We search 11 crystals that contain gallium for a formation energy of −1.42 eV/atom, within 0.02 eV/atom, calculating one candidate at a time with PET-MAD-S 1.6 in UPET. Each candidate's mean atomic mass is known already. These values are listed below.

```
candidate,mean atomic mass (u)
Sc2GaIn3N6 (Cm),49.01
AlGa4Bi5 (I-4),135.08
YGa3 (P6_3/mmc),74.52
AlGa4As5 (I-4m2),68.05
Al2Ga3Sb3As2 (Imm2),77.83
Al3Ga2AsP4 (R3m),41.92
Ga4SbAsP2 (Cm),67.19
Sc2GaN3 (Pm),33.61
GaInAsP (Pmn2_1),72.61
ScAlGa2P4 (I2_12_12_1),41.91
GaIn3SbP3 (Pmm2),78.61
```

Among crystals that contain gallium, a higher mean atomic mass has mostly gone together with a higher formation energy in earlier results. This trend, which we apply only within crystals that contain gallium, guides our choice.

Beginning with Al2Ga3Sb3As2, we find a formation energy of −0.32 eV/atom.

The value is too high. A lower mean atomic mass should help, so we take Sc2GaN3, whose mean atomic mass is 33.61 u, and obtain −1.42 eV/atom.

For Sc2GaN3 we obtain −1.42 eV/atom, close enough to −1.42 eV/atom, so the search is complete after two runs.